### Search among crystals of four elements for a set refractive index

Target: a refractive index of 2.203, within 0.060, for one of 11 crystals of four elements. Calculations are done one at a time with PBEsol in Quantum ESPRESSO. Each candidate already has a calculated minimum direct gap. These are:

| candidate | structure | minimum direct gap (eV) |
|---|---|---|
| AlGaAsP | Pmm2 | 1.33 |
| CaMoSnO6 | P312 | 2.20 |
| Mg2ScSe3F | P-6m2 | 1.50 |
| Cs2TiAg2S4 | P4_2/mcm | 1.84 |
| Mg2Zn2Se3S | P3m1 | 1.78 |
| Y2ScInN4 | C2/m | 1.37 |
| LiTaCu2Se4 | P-42m | 1.93 |
| Hf2TiSiO8 | Cmm2 | 2.16 |
| Cs2NaInF6 | Fm-3m | 5.60 |
| CsHClF | Ima2 | 5.17 |
| TiSi4GeN8 | F-43m | 3.13 |

For crystals of four elements, earlier results link a larger minimum direct gap with a lower refractive index in most cases. Candidates are picked with this in mind.

First candidate: LiTaCu2Se4, with a refractive index of 2.417.

The result is above target. Next comes CaMoSnO6, whose minimum direct gap is larger at 2.20 eV, and it gives 2.222.

That matches. Search done after two runs.